The search looks among 10 crystals that contain tin for one with a formation energy of -2.5658 eV/atom, to within 0.0700 eV/atom. Candidates are calculated one after the other with r2SCAN+D3(BJ) in VASP. The following values of mean nearest-neighbour distance come from earlier calculations on the candidates.

| candidate | structure | mean nearest-neighbour distance (Å) |
|---|---|---|
| SnPbS4 | P3m1 | 2.623 |
| GeSnS4 | P3m1 | 2.490 |
| Sc2CdSnO6 | P-3m1 | 2.043 |
| MgSnO2 | P2_1/m | 2.022 |
| SnSeS | P3m1 | 2.625 |
| TiSnSe2S2 | Cm | 2.512 |
| TiSn2Se5S | P3m1 | 2.630 |
| ZrHfSnS6 | P3m1 | 2.555 |
| ZrSn3Se3S5 | P1 | 2.582 |
| W2Sn2Te3S5 | P3m1 | 2.689 |

For crystals that contain tin, earlier results suggest that the formation energy is mostly higher where the mean nearest-neighbour distance is larger. The choice of candidates follows this trend.

First, TiSn2Se5S is calculated. Its formation energy is -0.7260 eV/atom. Too high, so Sc2CdSnO6 is tried next, with a smaller mean nearest-neighbour distance of 2.043 Å. Its result is -2.5811 eV/atom. With this result the target is met, and the search among the crystals is complete.